## W3MoO12 (P4/mmm): choosing the pressure to reach a given volume per atom

At what pressure does the volume per atom of W3MoO12 (P4/mmm) come to 14.05 Å³, within 0.03 Å³? Calculations with PET-OMat-S in UPET provide the answer. Only a fixed set of settings could be run, namely 0, 3, 6 and 9 GPa.

The first run, at 0 GPa, gave 14.24 Å³.

It is known that pressure lowers the volume per atom. Because the current value was too high, this pointed to 3 GPa as the next setting, and the run there gave 14.05 Å³. Since this value lies within the tolerance, no further runs were needed, and the search took two runs in total.